I have 8 gold-doped crystals to choose from, and I want one with a substitution energy of 1.03 eV within 0.20 eV. I compute the substitution energy for one candidate at a time, with r2SCAN in the unnamed plane-wave code.

The table below gives the distance to the site's neighbours of each candidate, as known from earlier calculations.

```
candidate  crystal structure                      defect  mean distance to neighbours (Å)
ZrO2                P4_2/nmc  Au-doped, cell of 48 atoms                            2.005
Ni2Ge               P6_3/mmc  Au-doped, cell of 36 atoms                            2.681
ZrPd7As2              I4/mmm  Au-doped, cell of 30 atoms                            2.866
TaPd3                 I4/mmm  Au-doped, cell of 36 atoms                            2.804
HgPt5P                P4/mmm  Au-doped, cell of 28 atoms                            2.900
Al4CoNi3              P4/mmm  Au-doped, cell of 64 atoms                            2.585
MgGeP2                 I-42d  Au-doped, cell of 40 atoms                            2.450
MgRh2O4               spinel  Au-doped, cell of 56 atoms                            2.197
```

I used a trend from earlier results for gold-doped crystals. Those with a larger distance to the site's neighbours mostly have a lower substitution energy. Starting with Au-doped TaPd3, I get 0.52 eV for the substitution energy. Since the result is too low, I moved to Au-doped Ni2Ge, whose distance to the site's neighbours is smaller at 2.681 Å. The result is 1.16 eV. I therefore ended the search here, since this is the crystal I set out to find.